## Looking through crystals that contain niobium for a given density of states near the Fermi level

Goal: a density of states near the Fermi level of 1.2 states/eV per atom, within 0.1 states/eV per atom, among 14 crystals that contain niobium. The density of states near the Fermi level comes from PBEsol calculations in GPAW 26.7.0, one candidate at a time. The following table shows the volume per atom of the candidates, as obtained in earlier calculations.

```
candidate         structure  volume per atom (Å³)
NbCo6W               P4/mmm                 11.41
Ti5Nb                  Pmm2                 16.68
TaNbCS                 Imm2                 13.17
NbN                 WC type                 10.59
TiNb3N4                Pmm2                 10.12
NbW2                  P-3m1                 16.16
NbPbO3     cubic perovskite                 13.12
NbWSi2Ge2              Cmmm                 14.65
Ta3Nb2C5               C2/m                 10.97
Ta3Nb                 Fm-3m                 17.64
Nb4CN2                I-4m2                 11.85
TaNbRu6              P4/mmm                 14.28
TiNb              CsCl type                 16.74
TaNbSi2                R-3m                 16.63
```

For crystals that contain niobium, those whose volume per atom is larger have mostly had a density of states near the Fermi level that is higher as well, according to earlier results. That guides which candidate comes next.

First candidate: NbPbO3, with a density of states near the Fermi level of 0.4 states/eV per atom. Too low, so I pick TiNb, whose volume per atom is larger at 16.74 Å³. Its result is 2.0 states/eV per atom. A linear estimate from the last two results gives a volume per atom of about 14.93 Å³. The closest remaining candidate is NbWSi2Ge2 (14.65 Å³). Its result is 0.3 states/eV per atom. A straight line through the last two results puts the target at a volume per atom of about 15.76 Å³. Of those left, NbW2 comes nearest (16.16 Å³). It gives 0.4 states/eV per atom. Since the value is too low, a larger volume per atom is needed. Ti5Nb has 16.68 Å³ and gives 1.2 states/eV per atom. This is the crystal that was looked for, so the search ends here.